### Which biaxial strain in the (001) plane gives InCuW2O8 (C2/c) the strain normal to the plane we want?

For InCuW2O8 (C2/c), which biaxial strain in the (001) plane gives a strain normal to the plane of −0.43 %, within 0.08 %? I find out by running PET-OMAD-S calculations in UPET 0.3.1. I can only run the calculations at -1, -0.5, +0.5 and +1 %, so the answer must be picked from these settings.

At +1 %, the first result is −0.76 %. The value so far is too low. Since a crystal that is stretched in a plane usually gets thinner across it, I know which side to search on, and I try −0.5 % next. It gives 0.44 %. A straight line through the last two runs reaches the target at about +0.59 %. The nearest setting available is +0.5 %, and it gives −0.37 %. That meets the target: at +0.5 %, the result is −0.37 %, after three runs in total.